Controlling the density of HfTiSe4 (P-4m2) with the pressure: a worked exercise

The task is to find the pressure that brings the density of HfTiSe4 (P-4m2) to 6.874 g/cm³, within 0.020 g/cm³. Each run is a calculation with PBE in CP2K 2026.2. Only the settings 0, 2, 4 and 6 GPa are available for the calculations.

At 0 GPa, the calculation gives 6.573 g/cm³. We have a value that is too low. It is known that pressure raises the density. That points the search toward 2 GPa. With 2 GPa we obtain 6.736 g/cm³. From the last two points, a straight line predicts the target at roughly 3.7 GPa. We choose 4 GPa, which is closest. The result is 6.886 g/cm³. That is close enough to 6.874 g/cm³. No further run is needed.